Objective: identify which of 9 crystals that contain germanium has a minimum direct gap of 0.5 eV, within 0.1 eV. The minimum direct gap is calculated with PBEsol in VASP, one candidate at a time. Structural relaxation was done separately, with rVV10, prior to these calculations. Each candidate's mean atomic mass is available in advance, as listed:

| candidate | mean atomic mass (u) |
|---|---|
| InGeBi3Te7 (P3m1) | 142.3 |
| Sc2Ge2Te5 (P-3m1) | 97.0 |
| Y2Ge2O5 (P-3m1) | 44.8 |
| Lu2Ge2O5 (P-3m1) | 63.9 |
| Sc2Ge2O5 (P-3m1) | 35.0 |
| Y2Ge2Te5 (P-3m1) | 106.8 |
| GeBi3SbTe7 (P3m1) | 142.9 |
| Ge2SeS (P2_1/m) | 64.1 |
| Ge2Sb2Te5 (P-3m1) | 114.1 |

Within crystals that contain germanium, earlier results link a higher mean atomic mass to a smaller minimum direct gap in most cases. The selection relies on this.

Y2Ge2O5 is calculated first. Its minimum direct gap is 0.9 eV. The last value is too high. Moving to a higher mean atomic mass, the next candidate is Sc2Ge2Te5, with 97.0 u. It gives 0.8 eV. To bring the value down, a crystal with a higher mean atomic mass is taken: InGeBi3Te7, at 142.3 u. Its result is 0.5 eV. This crystal satisfies the requirement, so no further candidates are checked. Total: three runs.